## Setting the biaxial strain in the (001) plane to obtain a target density for ZrNbPb2O6 (P4/mmm)

In this exercise we ask at which biaxial strain in the (001) plane the density of ZrNbPb2O6 (P4/mmm) reaches 8.083 g/cm³, within 0.020 g/cm³. We answer the question with PBE calculations in the unnamed code. Keep in mind that runs are available only at -1, 0, +1 and +2 %, so the answer has to be one of these values.

At 0 %, where we start, the calculation gives 8.142 g/cm³. Our current result is too high, and we know that stretching a crystal usually lowers its density. This tells us which side of the range to search, and the next run, with +1 %, gives 8.038 g/cm³. At this point the search stops without success: the settings 0 % and +1 % are adjacent, their results bracket the target of 8.083 g/cm³, and both lie outside the tolerance. The nearest result belongs to +1 % and is 8.038 g/cm³. A straight line through the two points crosses the target near +0.6 %.